Calculations with CHGNet 0.3.0 in the chgnet package are used to find the strain along [100] under uniaxial stress at which the transverse strain of GaAlP2 (P-4m2) comes to 0.3 %, within 0.1 %. Calculations can be carried out only at the following settings: -1.5, -0.75, +0.75 and +1.5 %.

A first run was made at +0.75 %, giving -0.3 %. It is known that a crystal that is stretched in one direction usually shrinks across it. As the current value is too low, -0.75 % is chosen for the next run, and a value of 0.3 % is obtained. The result lies within the tolerance of the target, and no further runs are made. In total, two runs were required.